## Finding the strain along [010] under uniaxial stress that gives SiGe2SnO8 (Cmmm) the wanted band gap

Calculations with GPAW at the LDA level are employed to determine the strain along [010] under uniaxial stress at which the band gap of SiGe2SnO8 (Cmmm) equals 1.75 eV within 0.01 eV. All crystals were first relaxed at the r2SCAN level, and these structures were then used throughout. Only the settings -1.6, -0.8, 0, +0.8 and +1.6 % are accessible to the calculations, which restricts the comparison to these points.

A calculation at 0 % provides the starting value of 1.82 eV. This value is too high, and since a single run cannot show which direction to take, a second run is made at +1.6 %, giving 1.75 eV. This lies within the tolerance, and the search ended there.